### The elastic constant C11 of crystals that contain copper and the choice of a candidate

The search is for a crystal among 10 crystals that contain copper whose elastic constant C11 is 270.74 GPa, within 5.00 GPa. Candidates are calculated one at a time with EAM in LAMMPS.

The table below lists the mean nearest-neighbour distance of each candidate, taken from calculations made earlier.

```
candidate,structure,mean nearest-neighbour distance (Å)
CoCu5Ag2,P3m1,2.581
CoNi2Cu,P3m1,2.502
Ni2Cu4Pt,R3m,2.529
Ti2CuAg,P3m1,2.773
CuAgPt2,Heusler,2.654
Cu7Au,Fm-3m,2.605
Co2NiCu4Pt,P4mm,2.519
TiTaCu,P4/nmm,2.708
Fe5Cu3,I4/mmm,2.555
AlCoCu2,R3m,2.563
```

Previous results for crystals that contain copper show mean nearest-neighbour distance and elastic constant C11 mostly moving in opposite directions, those with a larger mean nearest-neighbour distance having a lower elastic constant C11. This guides the selection.

The first candidate is Ni2Cu4Pt, whose elastic constant C11 comes out as 235.52 GPa. To raise the value, a crystal with a smaller mean nearest-neighbour distance is needed. CoNi2Cu, with 2.502 Å, gives 270.10 GPa. The result agrees with 270.74 GPa within the tolerance, which identifies this crystal as the one sought.